**Screening point defects in crystals that contain tungsten for a specified change in volume per atom**

We look among 11 point defects in crystals that contain tungsten for one whose change in volume per atom equals 0.756 % to within 0.080 %. Each candidate in turn receives a PET-OMat-S+D3(BJ) calculation in UPET 0.3.1.

For each candidate, the distance to the site's neighbours is already known from previous calculations. The table collects these values.

| candidate | crystal structure | defect | mean distance to neighbours (Å) |
|---|---|---|---|
| WMo2Se3S3 | Cm | 11.1% P | 2.4525 |
| W4Te3Se5 | P3m1 | Ga-doped, cell of 36 atoms | 2.6948 |
| WMo3S8 | Imm2 | Bi-doped, cell of 24 atoms | 2.6588 |
| WTeSe | P3m1 | Nb-doped, cell of 36 atoms | 2.5968 |
| WSe2 | P6_3/mmc | P-doped, cell of 24 atoms | 2.4467 |
| W2Mo2Se3S5 | P3m1 | Nb-doped, cell of 36 atoms | 2.4573 |
| W2Mo2Se5S3 | P3m1 | Sc-doped, cell of 36 atoms | 2.6016 |
| W4TeSe7 | P3m1 | I-doped, cell of 36 atoms | 2.7512 |
| W4SeS7 | P3m1 | As-doped, cell of 36 atoms | 2.5631 |
| WMoTeSe3 | P3m1 | V-doped, cell of 24 atoms | 2.4931 |
| W3MoSe5S3 | P3m1 | Cl-doped, cell of 36 atoms | 2.4564 |

Among point defects in crystals that contain tungsten, a larger distance to the site's neighbours mostly goes with a larger change in volume per atom, as earlier results show. The search uses this relation to choose its candidates.

The first candidate is Cl-doped W3MoSe5S3, and its change in volume per atom comes out as -0.462 %.

Too low a value calls for a larger distance to the site's neighbours. With 2.5631 Å, As-doped W4SeS7 fits, and its calculation yields 0.112 %.

The last two results, joined by a straight line, point to a distance to the site's neighbours of about 2.6828 Å. Of the candidates left, Ga-doped W4Te3Se5 (2.6948 Å) comes closest, and its calculation returns 0.749 %.

The result meets the target of 0.756 %, so this crystal is the one sought.